## Biaxial strain in the (001) plane as a handle on the strain normal to the plane of Cu2HgGeS4 (I-42m)

We look for the biaxial strain in the (001) plane that gives Cu2HgGeS4 (I-42m) a strain normal to the plane of 2.61 %, within 0.30 %, using PBEsol calculations in VASP 6.6.1. For this exercise, the available settings are limited to -2, -1, +1 and +2 %.

At −1 %, the first run gives 1.36 %. So far the result is too low, and it is known that a crystal that is stretched in a plane usually gets thinner across it. The search therefore continues with −2 % and obtains 2.70 %.

The target of 2.61 % is now met within the tolerance, and the search is complete. For exactly 2.61 %, interpolation between the runs gives a setting of about −1.93 %.